### Selecting a crystal from crystals that contain arsenic by its volume per atom

This part of the report searches 9 crystals that contain arsenic for one with a volume per atom of 23.93 Å³, within 0.20 Å³, and the volume per atom of each candidate is calculated in turn with vdW-DF-cx in SIESTA 5.4.2. For each candidate, the mean atomic mass is already known, as shown in the table below.

| candidate | mean atomic mass (u) |
|---|---|
| BaZnAsF (P4/nmm) | 74.2 |
| In3SbAs2 (P3m1) | 102.7 |
| In5AsP4 (R3m) | 77.3 |
| Y2AsPS8 (I-4m2) | 45.0 |
| AlAs (zinc blende) | 51.0 |
| CdSiAs2 (I-42d) | 72.6 |
| GaAlAs2 (R3m) | 61.6 |
| MgBe2As2 (P-3m1) | 38.4 |
| GaInAs2 (R-3m) | 83.6 |

Earlier results for crystals that contain arsenic show that those with a higher mean atomic mass mostly also have a larger volume per atom, and this trend was used to guide the choice of candidates.

Starting with MgBe2As2, the volume per atom comes out as 16.11 Å³. Since the result is too low, I chose a crystal with a higher mean atomic mass next, namely In5AsP4 (77.3 u), and it gives 26.78 Å³. A linear estimate from the last two results places the target near a mean atomic mass of 66.9 u. Among the candidates left, GaAlAs2 is closest at 61.6 u, and its result is 24.03 Å³. This is close enough to the target of 23.93 Å³, so this crystal is the one that was sought, found after three runs.